The minimum direct gap of AlN (rock salt) depends on the biaxial strain in the (111) plane. We look for the biaxial strain in the (111) plane that gives 6.624 eV, within 0.050 eV. For this we run G0W0@PBE calculations in ABINIT 10.8.3. The structures used here come from an earlier relaxation with r2SCAN. The runs are limited to -1.6, -0.8, 0, +0.8 and +1.6 %.

The first setting tried is −0.8 %. It yields 7.494 eV. Too high so far. A single run cannot show the direction. We therefore try +0.8 %, which gives 6.966 eV. The last two runs give a linear estimate of about +1.84 %. The nearest available setting is +1.6 %. There we get 6.644 eV. The tolerance is met. The search took three runs in total.